This search looks for the pressure at which the maximum zone-centre phonon frequency without LO shift of InSb (zinc blende) equals 177.2 cm⁻¹ within 1.0 cm⁻¹. Each run is an r2SCAN calculation in VASP. The workflow only runs at a fixed set of settings, so I can choose among 0, 1, 2 and 3 GPa and no other values.

My first run is at 0 GPa and gives 174.0 cm⁻¹. Because the first run, at the end of the range, gave a value that was too low, I could only move in one direction. I chose 2 GPa and obtained 184.5 cm⁻¹. The straight line through the last two results crosses the target at about 0.6 GPa. At the nearest setting, 1 GPa, I get 179.9 cm⁻¹. The search ends without a match. The target of 177.2 cm⁻¹ lies between the results for 0 GPa and 1 GPa, two neighbouring settings, but neither result is within the tolerance. The closest is 1 GPa, with 179.9 cm⁻¹. A straight line between the two results reaches the target at about 0.5 GPa.